For Ga2BAs2P (Imm2), we want to find the biaxial strain in the (001) plane at which the volume per atom comes to 19.087 Å³, within 0.030 Å³. We answer this with calculations using PBEsol in VASP. We cannot choose any setting we like here. The only ones we can run are 0, +1, +2 and +3 %.

Our first calculation is at +2 %, and the result is 18.866 Å³.

At this point the result is too low. Here a basic fact helps us: stretching a crystal usually gives it more volume. Following it, we choose +3 % for the next run and obtain 19.088 Å³. That result lies within the tolerance, and we can stop here. The search took two runs.